Below, 14 crystals of four elements are examined one at a time until one has a formation energy within 0.1000 eV/atom of -0.7051 eV/atom. Each formation energy is calculated with PBEsol in VASP 6.6.1. Earlier calculations give the mean nearest-neighbour distance for every candidate, as shown in the following table.

```
candidate,mean nearest-neighbour distance (Å)
Hg5TeSe2S2 (R3m),2.6186
SrCuPdGe2 (I-4m2),2.6508
SrMgTi2O6 (Fm-3m),2.0851
SrHf2PbO6 (Pmm2),2.1350
Zn4Be2Te3Se3 (Cm),2.3944
AlGa4InP6 (R3),2.3689
HfCoPt2Si4 (Pm),2.3687
ZrTa2Nb2N5 (I4/mmm),2.1866
CoPd2PtSi4 (Pm),2.3534
CrMo2SiN4 (P-6m2),2.0341
In7Cu2Ag2Au (P2),2.7748
Li2Ta2Te3O3 (R3),2.2565
LuTa2AlO8 (P2),1.9351
Ta2NbWS8 (P-1),2.3911
```

The choice is guided by what earlier results show for crystals of four elements: where the mean nearest-neighbour distance is larger, the formation energy is mostly higher as well.

For the first candidate, Li2Ta2Te3O3, the formation energy comes out as -1.2506 eV/atom.

Since the value falls short of the target, AlGa4InP6 was taken next because of its larger mean nearest-neighbour distance of 2.3689 Å. The result is -0.3815 eV/atom.

A straight line through the last two results puts the target at a mean nearest-neighbour distance of about 2.3270 Å. Of the remaining candidates, CoPd2PtSi4 comes nearest (2.3534 Å), and it gives -0.6701 eV/atom.

That matches the target of -0.7051 eV/atom, so this crystal is the one sought.